**Matching a target ionisation energy within a set of films that contain selenium**

Among 9 films that contain selenium, one with an ionisation energy within 0.1 eV of 4.6 eV is sought. Calculations are performed with PBE in VASP 6.6.1 for a single candidate at a time.

Values of the mean nearest-neighbour distance from earlier calculations are listed below for all candidates.

```
candidate         crystal structure                     film  mean nearest-neighbour distance (Å)
LiSbSe2(010)                     Cm                    5.7 Å                                2.576
BeSe(11-20)                       –  11 Å, Se at the surface                                2.195
Zn2SeS(11-20)                   R3m                    5.9 Å                                2.336
Pb3Te2Se(10-10)               P-3m1                    7.9 Å                                2.999
MgZn3SeS3(11-20)                R3m                    7.9 Å                                2.332
MnCdSe2(11-20)                  R3m                    4.3 Å                                2.509
GaCuSeS(11-20)                 P3m1                    7.9 Å                                2.333
Sb2Te2Se(010)                    Pm                   10.5 Å                                2.800
Mg4TeSe3(11-20)                 R3m                    4.3 Å                                2.541
```

In earlier results for films that contain selenium, the crystals with a larger mean nearest-neighbour distance mostly have a lower ionisation energy. The search makes use of this.

The first candidate is BeSe(11-20), with a calculated ionisation energy of 6.0 eV. Since the result is too high, the search moves to a larger mean nearest-neighbour distance. The candidate Pb3Te2Se(10-10), whose mean nearest-neighbour distance is 2.999 Å, gives 4.7 eV. Accordingly, this is the crystal sought, and the search is concluded.